Using PET-OMAD-S in UPET 0.3.1, I looked for the pressure at which the mean nearest-neighbour distance of BaMgC2O6 (R-3c) equals 1.4971 Å to within 0.0010 Å. Only the following settings could be computed: 0, 4, 8, 12 and 16 GPa.

I started at 0 GPa and got 1.5131 Å.

So far the value was too high. It is well established that pressure usually brings the atoms closer together, so the next setting to try was 4 GPa, and it gave 1.5038 Å.

By a straight line through the last two points, the target should lie around 6.9 GPa. At 8 GPa, the nearest setting, the result is 1.4966 Å.

This is within the tolerance, so the search is over.